The question is which pressure brings the mean nearest-neighbour distance of TiTaAl2 (Pmmm) to 2.7712 Å, within 0.0020 Å. Calculations with PBEsol in VASP 6.6.1 answer it. Runs are possible only at 0, 1.5, 3 and 6 GPa.

At 0 GPa, the first result is 2.7908 Å. The value so far is too high. It is known that pressure usually brings the atoms closer together. This points to 1.5 GPa. The run there gave 2.7807 Å. Fitting a straight line to the last two points puts the target at about 2.9 GPa. The run at 3 GPa, the nearest option, gives 2.7710 Å. The result lies within the tolerance. No further runs are needed.